**Which strain along [001] under uniaxial stress gives PbSe (rock salt) the volume per atom we want?**

The task is to find the strain along [001] under uniaxial stress at which PbSe (rock salt) has a volume per atom of 29.7 Å³, within 0.1 Å³. I use r2SCAN in GPAW for the calculations. Runs are available at 0, +1.2, +2.4 and +3.6 % and at no other setting.

At 0 %, the first result is 29.4 Å³.

With the value too low, I look at what we know: stretching a crystal usually gives it more volume. This points me to +2.4 %, and that run gives 30.0 Å³.

A straight line through the last two runs reaches the target at about +1.2 %. The nearest setting available is +1.2 %, and it gives 29.7 Å³.

This meets the target of 29.7 Å³ within the tolerance, and the search stops.